Calculations with PBEsol in VASP are used to find the biaxial strain in the (0001) plane at which YCuO2 (R-3m) has a minimum direct gap of 2.655 eV, within 0.005 eV. Only the settings 0, +0.8, +1.6 and +2.4 % are available for runs.

The initial calculation is performed at +2.4 % and yields 2.579 eV. The first run was made at one end of the available settings, and its value was too low. Only settings on one side remain, so +1.6 % was run next. It gave 2.621 eV.

A straight line through the last two runs reaches the target at about +0.95 %. The nearest available setting, +0.8 %, gives 2.655 eV. This is within the tolerance, and the search ends after three runs.